Here we search for the pressure that gives AlPt (P2_13) a lattice parameter a of 4.8753 Å, within 0.0030 Å. Each run is a calculation with MEAM in LAMMPS. For this question, the runs are limited to 0, 2.5, 5 and 7.5 GPa. Other settings cannot be computed here.

Our first run is at 2.5 GPa. It gives 4.8593 Å. The value so far is too low. Since pressure usually shortens the lattice parameters, the next run uses 0 GPa, and it gives 4.8773 Å. This result is within the tolerance, and we are done after two runs. Interpolating between the runs, the value would be exactly 4.8753 Å at about 0.28 GPa.